You vary the biaxial strain in the (0001) plane for CsNaCl2 (R-3m) until its band gap comes to 4.55 eV within 0.01 eV. The calculations run in VASP with PBE. You can run the calculation only at -1.5, 0, +1.5 and +3 %.

At 0 %, the first calculation yields 4.60 eV. The value is above the target. A single run gives no direction, so you try -1.5 % next and get 4.63 eV. Drawing a straight line through the last two results puts the target near +2.5 %. The run at +3 %, the nearest setting, gives 4.50 eV. A linear estimate from the last two runs points to about +1.3 %. You take the closest setting, +1.5 %, and get 4.55 eV. The value is within the tolerance, and the search ends after four runs.